At what pressure does the mean nearest-neighbour distance of Al4Sb3As (Cmmm) reach 2.834 Å, within 0.003 Å? To be settled by PBEsol calculations in VASP. Possible settings for the runs: 0, 2, 4 and 6 GPa only.

The first calculation, at 0 GPa, comes out at 2.882 Å. 2 GPa next, because the value is too high and pressure usually brings the atoms closer together. Result: 2.857 Å. Drawing a straight line through the last two points puts the target near 3.8 GPa. The closest setting on offer is 4 GPa. Result: 2.836 Å. Inside the tolerance, so search finished. Total: three runs.